Screening films with (11-20) faces that contain phosphorus by ionisation energy

Goal of this workflow: among 16 films with (11-20) faces that contain phosphorus, find one whose ionisation energy is within 0.03 eV of 5.45 eV. The candidates are calculated one at a time in Quantum ESPRESSO 7.5 at the PBE level.

The table below lists the band gap of each candidate, taken from earlier calculations.

| candidate | crystal structure | film | band gap (eV) |
|---|---|---|---|
| InBP2(11-20) | R3m | 7.4 Å | 0.60 |
| Ga3SbAsP(11-20) | P3m1 | 8.2 Å | 0.96 |
| Ga2AsP(11-20) | – | 8 Å, As at the surface | 1.59 |
| Al2SbP(11-20) | R3m | 12.4 Å | 0.65 |
| In3AsP2(11-20) | P3m1 | 8.5 Å | 1.06 |
| Al2AsP(11-20) | R3m | 7.9 Å | 1.28 |
| Al2Ga3As4P(11-20) | R3m | 4.0 Å | 1.80 |
| AlGaPN(11-20) | P3m1 | 3.5 Å | 2.40 |
| Al5As4P(11-20) | R3m | 4.0 Å | 1.99 |
| AlIn2AsP2(11-20) | P3m1 | 6.2 Å | 0.68 |
| Ga5As4P(11-20) | R3m | 6.0 Å | 0.38 |
| In5SbAsP3(11-20) | R3m | 8.7 Å | 0.94 |
| In4AsP2N(11-20) | R3m | 6.1 Å | 0.54 |
| Al2PN(11-20) | P3m1 | 3.5 Å | 2.62 |
| BP(11-20) | wurtzite | 11.2 Å | 0.93 |
| Al2Ga2AsP3(11-20) | R3m | 9.8 Å | 0.98 |

The search draws on a trend seen in earlier results for films with (11-20) faces that contain phosphorus: a larger band gap mostly comes with a higher ionisation energy.

The first candidate is AlGaPN(11-20), and its ionisation energy comes out at 5.53 eV. Above target. Going to a smaller band gap, we calculate Al5As4P(11-20) (1.99 eV) and get 5.70 eV. The result for Al5As4P(11-20) moved away from the target, against the rule of thumb, so band gap is clearly not the only thing that matters. We need to come down, so we try Ga2AsP(11-20), whose band gap of 1.59 eV is smaller. The calculation gives 5.29 eV. The last two results, joined by a straight line, point to a band gap near 1.75 eV. Running Al2Ga3As4P(11-20), whose band gap of 1.80 eV is the nearest among those left, gives 5.45 eV. This crystal meets the target within the tolerance. The search took four runs in total.